### Surface energy of PtTe2 (CdI2 type) as a function of thickness of a film with (10-10) faces

Calculations with PBEsol in Quantum ESPRESSO are used to find the thickness of a film with (10-10) faces that gives PtTe2 (CdI2 type) a surface energy of 0.542 J/m², with a tolerance of 0.010 J/m². Runs are available at 3.5, 7, 10.5 and 14 Å and at no intermediate or further settings.

The first calculation is done at 3.5 Å and gives 0.426 J/m². The first run used a setting at one end of the available range, and the result was too low. Only settings on one side are therefore left, and 10.5 Å was run next. It gave 0.670 J/m². The next setting, 7 Å, lies between 3.5 Å and 10.5 Å, where the results are on either side of the target. It gives 0.544 J/m². This meets the target within the tolerance. The search stops here, with three runs made in total.

The runs described above are listed in the following table in order of execution.

```json
[
  {"thickness (Å)": 3.5, "surface energy (J/m²)": 0.426},
  {"thickness (Å)": 10.5, "surface energy (J/m²)": 0.670},
  {"thickness (Å)": 7, "surface energy (J/m²)": 0.544}
]
```